Target: a density of 4.63 g/cm³, tolerance 0.20 g/cm³, among 14 crystals that contain germanium. The calculations use PBE in VASP 6.6.1 and treat one candidate at a time. Already known for each candidate is the mean atomic mass, listed here:

| candidate | mean atomic mass (u) |
|---|---|
| TaGe3 (I4/mmm) | 99.7 |
| Ge2Sb2Se (P4/mmm) | 93.6 |
| WGe (P2_13) | 128.2 |
| GeSn4 (I4/m) | 109.5 |
| Cs2GeCl (P4/mmm) | 93.5 |
| SiGe3Sn2 (I4/mmm) | 80.6 |
| Cr2GeN2 (R-3m) | 40.9 |
| TaGeI (P4/nmm) | 126.8 |
| Ge4P (F-43m) | 64.3 |
| GeSe3 (P6_3/mmc) | 77.4 |
| Tm2GeF2 (P-3m1) | 89.7 |
| RbGe2Sb3 (P6/mmm) | 99.3 |
| Mg2Ge2N (P-6m2) | 41.6 |
| Sc3Ge (Cu3Au type) | 51.9 |

Earlier results on crystals that contain germanium guide the selection. Where the mean atomic mass is higher, the density is mostly higher as well.

1. The search begins with GeSe3, whose density is 6.00 g/cm³.
2. That is too high, so the next candidate has a lower mean atomic mass: Ge4P, at 64.3 u. It gives 4.68 g/cm³.

This is the crystal sought. The search takes two runs in all.